We want to find the biaxial strain in the (0001) plane at which the strain normal to the plane of MgZn5O6 (P3m1) reaches 1.1 %, within 0.3 %. To answer this, we run rigid-ion Morse calculations in LAMMPS 22 Jul 2025. For this question, results are available only for -2, -1, +1 and +2 %.

At +1 %, the first calculation yields -1.5 %. The result is too low. Physics helps with the next choice here: a crystal that is stretched in a plane usually gets thinner across it. Following this, we move to -2 %, which gives 2.5 %. If we draw a straight line through the last two results, it meets the target near -1.0 %. We therefore run at -1 %, the closest available setting, and obtain 1.3 %. The result is within the tolerance of the target value, so no further runs are needed. In total the search took three runs.